Choice of shear strain between [100] and [010] for a target minimum direct gap of WMoO6 (P2_1)

Target: a minimum direct gap of 1.088 eV for WMoO6 (P2_1), within 0.002 eV. The shear strain between [100] and [010] is varied, and each run is calculated with WC in SIESTA 5.4.2. Runs can be made at 0, +1.12, +2.25 and +3.38 % and at no other settings.

Starting at 0 %, the result is 1.159 eV. With the value of the first run too high at the extreme setting, the search can proceed in one direction only. It continues with +1.12 %, giving 1.087 eV. The result meets the target of 1.088 eV within tolerance, so the search stops here, after two runs.